Which of 13 films that contain hafnium has a density of states near the Fermi level of 1.17 states/eV per atom, within 0.04 states/eV per atom? The density of states near the Fermi level is calculated with PBEsol in GPAW, one candidate at a time.

We begin from earlier calculations, which give the following mean nearest-neighbour distance for the candidates.

| candidate | crystal structure | film | mean nearest-neighbour distance (Å) |
|---|---|---|---|
| HfAl(110) | Cmcm | 9.3 Å | 2.714 |
| ZrHfCo4Si4(010) | C2/m | 3.7 Å | 2.310 |
| ZrHfSe4(11-20) | R-3m | 9.9 Å | 2.618 |
| Hf4CuAg(100) | C2/m | 17.0 Å | 2.837 |
| Hf4ZnSn(010) | C2/m | 3.6 Å | 2.811 |
| HfNiSiGe(010) | P2_1/m | 7.3 Å | 2.386 |
| HfVGe(001) | – | 7 Å, Ge at the surface | 2.644 |
| Hf2Si3Ge(100) | C2 | 6.6 Å | 2.636 |
| HfTiC2(110) | P4/mmm | 4.5 Å | 2.131 |
| Zr2HfN3(10-10) | P-3m1 | 8.3 Å | 2.141 |
| ZrHfSiGe(100) | Pmn2_1 | 5.7 Å | 2.574 |
| HfGe2(001) | Cmcm | 5.6 Å | 2.643 |
| HfWC(11-20) | – | 8 Å, Hf at the surface | 2.100 |

Among films that contain hafnium, a larger mean nearest-neighbour distance mostly goes with a higher density of states near the Fermi level, according to earlier results. We use this to choose the next candidate.

For the first candidate, HfWC(11-20), the calculation gives 0.70 states/eV per atom.

The result is below the target. We therefore turn to a crystal with a larger mean nearest-neighbour distance, namely ZrHfSiGe(100) (2.574 Å), and obtain 0.40 states/eV per atom.

With ZrHfSiGe(100), the value moved away from the target instead of towards it. This shows that the mean nearest-neighbour distance does not settle the matter alone, and the search continues. Since the value is too low, we choose Hf4ZnSn(010), whose mean nearest-neighbour distance is larger, at 2.811 Å. Its result is 1.18 states/eV per atom.

This is the crystal we were looking for, so the search ends here.